**Target volume per atom of TiO2 (P4_2/mnm) via control of biaxial strain in the (001) plane**

This search determines the biaxial strain in the (001) plane that brings the volume per atom of TiO2 (P4_2/mnm) to 10.35 Å³, within 0.01 Å³. Calculations use PBEsol and are performed in VASP 6.6.1. Runs are available only at the following settings: -0.5, 0, +0.5 and +1 %.

Starting at +1 %, the result is 10.49 Å³. The current result is too high. It is known that stretching a crystal usually gives it more volume. Accordingly, 0 % is chosen next. Result: 10.35 Å³. The result agrees with the target of 10.35 Å³ within the tolerance. The search is complete after two runs.